Here we search 13 crystals of three elements for a Debye temperature of 492.22 K, allowing 10.00 K. The calculations use MACE-MPA-0 in MACE 0.3.16 and treat one candidate at a time.

The table below lists the mean atomic mass of each candidate, which is already known.

<table>
<tr><th>candidate</th><th>mean atomic mass (u)</th></tr>
<tr><td>MnFe4Co3 (Cmmm)</td><td>56.9</td></tr>
<tr><td>TaAlO4 (Cmmm)</td><td>45.3</td></tr>
<tr><td>Fe2CoPt (P4mm)</td><td>91.4</td></tr>
<tr><td>Fe9CoPd2 (P4/mmm)</td><td>64.5</td></tr>
<tr><td>Sr3PN (Pm-3m)</td><td>61.6</td></tr>
<tr><td>Fe2Co2Pt (R3m)</td><td>84.9</td></tr>
<tr><td>W2GeC (P6_3/mmc)</td><td>113.1</td></tr>
<tr><td>HfNbO4 (P4/mmm)</td><td>55.9</td></tr>
<tr><td>RbPt2S3 (R-3m)</td><td>95.3</td></tr>
<tr><td>MnCd4Te5 (Imm2)</td><td>114.3</td></tr>
<tr><td>Fe2Ni3Pt3 (C2/m)</td><td>109.1</td></tr>
<tr><td>FeNi4Pt3 (I4/mmm)</td><td>109.5</td></tr>
<tr><td>In2CN (R-3m)</td><td>63.9</td></tr>
</table>

In earlier results for crystals of three elements, crystals whose mean atomic mass is higher mostly have a Debye temperature that is lower. This gives us a reasonable order in which to try the candidates.

We begin with Fe2Co2Pt, which gives 355.11 K.

The result is below the target. We therefore choose a candidate with a lower mean atomic mass, namely MnFe4Co3 at 56.9 u, and obtain 489.67 K.

This crystal is the one we were looking for, so the search ends here.